Calculations with PBEsol in GPAW, made one candidate at a time, are used to find which of 15 crystals that contain arsenic reaches an effective electron mass of 0.45 mₑ, within 0.05 mₑ. Earlier calculations already give the band gap of each candidate, as the table below shows.

| candidate | structure | band gap (eV) |
|---|---|---|
| Al2In6SbAsP6 | Cm | 0.5 |
| Ca2AsCl | R-3m | 1.2 |
| In6AsP5 | Pm | 0.4 |
| SrGa2As2 | P2_1/c | 0.9 |
| TaCu3As2I2 | Cc | 0.4 |
| B8SbAsP6 | Amm2 | 0.9 |
| SiGeAs2O | P2_1 | 0.6 |
| LaAs3O8 | Cm | 2.0 |
| Al4SbAs3 | P3m1 | 0.6 |
| Ca3AsCl3 | Pm-3m | 1.7 |
| Al4As3PO16 | I-4 | 4.5 |
| Al7GaSb4As4 | Cm | 0.5 |
| BAsO4 | I-4 | 4.4 |
| GaAsS4 | I-4 | 1.5 |
| Li4Mg4Bi3As | P-43m | 0.5 |

The choice is guided by what earlier results show for crystals that contain arsenic: those with a larger band gap mostly also have a larger effective electron mass.

First up is LaAs3O8: its effective electron mass comes out at 1.36 mₑ.

That is too high, so the next candidate should have a smaller band gap: In6AsP5, with 0.4 eV. It gives 0.03 mₑ.

Since the value is below the target, a crystal with a larger band gap comes next. Ca3AsCl3, whose band gap is 1.7 eV, yields 0.42 mₑ.

With that result, the search has found its crystal, after three runs.